**Search of crystals that contain erbium by elastic constant C11**

Task: among 15 crystals that contain erbium, find one with an elastic constant C11 of 162 GPa, within 10 GPa. Each candidate is calculated in turn with MACE-MPA-0 in MACE. The table below gives the mean nearest-neighbour distance for each candidate. The values come from earlier calculations.

```
candidate     structure  mean nearest-neighbour distance (Å)
ErNi4Ag           F-43m                                 2.59
ErCoAgB2          I-4m2                                 2.17
ErNbO2             R-3m                                 2.30
Er2ZnSi          P4/mmm                                 3.03
ErTaO4            I-4m2                                 2.03
CsErS4           P4/nbm                                 2.49
ErNiRuSi2         I-4m2                                 2.50
ErP2             P6/mmm                                 2.59
ErLu            WC type                                 3.43
ErCoCuB2          I-4m2                                 2.17
ErNiCuSi2         I-4m2                                 2.48
ErAlAu     half-Heusler                                 2.85
ErBi2ClO4        P4/mmm                                 2.41
ErTlTeSe            R3m                                 3.06
ErFeNiSi2         I-4m2                                 2.43
```

For crystals that contain erbium, those with a larger mean nearest-neighbour distance mostly have a lower elastic constant C11. This guides the choice. The first candidate is ErNbO2. Its elastic constant C11 comes out as 384 GPa. Too high. Next is ErTlTeSe, whose mean nearest-neighbour distance is larger (3.06 Å). The result is 63 GPa. Linear estimate for the mean nearest-neighbour distance: about 2.83 Å. Nearest remaining candidate: ErAlAu, with 2.85 Å. Result: 94 GPa. The last two results give a straight line. The target lies at a mean nearest-neighbour distance of about 2.39 Å. Of the candidates left, ErBi2ClO4 is closest (2.41 Å). It gives 166 GPa. The result meets 162 GPa. This is the crystal we sought, found after four runs.